At which share of Sr replaced by Li does the density of Sr (bcc) reach 1.79 g/cm³, within 0.10 g/cm³? PBEsol calculations in VASP answer this. No setting other than 0, 25, 50, 75 and 100 % can be run.

At 0 %, the first result is 2.85 g/cm³. Since the first run, at an extreme setting, came out too high, the search can only move in one direction. 25 % is next and yields 2.45 g/cm³. The linear estimate from the last two runs is about 66 %, so the next run is at 75 %, the closest available setting: 1.53 g/cm³. A straight line through the last two runs reaches the target near 61 %. The nearest available setting is 50 %, which gives 2.14 g/cm³. The target 1.79 g/cm³ is bracketed by the neighbouring settings 50 % and 75 %, but neither result is close enough, so the search stops without a hit. 75 % is closest at 1.53 g/cm³. Interpolating linearly yields about 64 %.